Selecting from crystals that contain magnesium by band gap

The search covers 8 crystals that contain magnesium and looks for a band gap of 4.596 eV, allowing 0.100 eV. Candidates are calculated singly with LDA, using SIESTA. The geometries entering the workflow had already been relaxed using PBEsol, not the method of the property calculations. The table below gives the mean atomic mass of each candidate, which is available before the search begins.

| candidate | structure | mean atomic mass (u) |
|---|---|---|
| Mg4ZnO5 | Immm | 24.3 |
| Mg2Ni | P6_222 | 35.8 |
| MgTa2O6 | Cmmm | 53.6 |
| MgZnO2 | I4_1/amd | 30.4 |
| MgO | rock salt | 20.2 |
| MgGa6Co6 | P6/mmm | 61.2 |
| Li2MgPb | Heusler | 61.3 |
| MgPbO3 | cubic perovskite | 55.9 |

The choice is guided by earlier results for crystals that contain magnesium, where the band gap is mostly smaller when the mean atomic mass is higher.

Beginning with MgGa6Co6, the workflow obtains a band gap of 0.000 eV. The result falls short of the target, so the search moves to MgO, whose mean atomic mass of 20.2 u is lower. It gives 4.652 eV. The result matches the target of 4.596 eV within the tolerance, so the search stops with this crystal.